Identifying a crystal with a specified maximum zone-centre phonon frequency without LO shift among crystals of two elements

We sought the crystal among 11 crystals of two elements whose maximum zone-centre phonon frequency without LO shift is 512.51 cm⁻¹, within 10.00 cm⁻¹. The maximum zone-centre phonon frequency without LO shift was calculated for one candidate at a time with vdW-DF-cx in VASP.

The mean nearest-neighbour distance of each candidate is known from earlier calculations and is listed below.

```
candidate    structure  mean nearest-neighbour distance (Å)
MoN            WC type                               2.1715
GaRu         CsCl type                               2.5930
MnAl         CsCl type                               2.5283
NiTe         NiAs type                               2.6266
Ti3Cu       Cu3Au type                               2.7761
FePd         CsCl type                               2.6021
SiGe          wurtzite                               2.4120
InSe         rock salt                               2.9183
MgSe          wurtzite                               2.5776
HgTe       zinc blende                               2.8336
GaAs       zinc blende                               2.4594
```

The search is guided by a trend seen in earlier results for crystals of two elements. In these, a larger mean nearest-neighbour distance is mostly accompanied by a lower maximum zone-centre phonon frequency without LO shift.

We started with InSe, which gave 101.63 cm⁻¹.

To raise the result, the next candidate needed a smaller mean nearest-neighbour distance. MoN, with 2.1715 Å, gave 510.07 cm⁻¹.

It is therefore the crystal that was looked for. The search required two runs.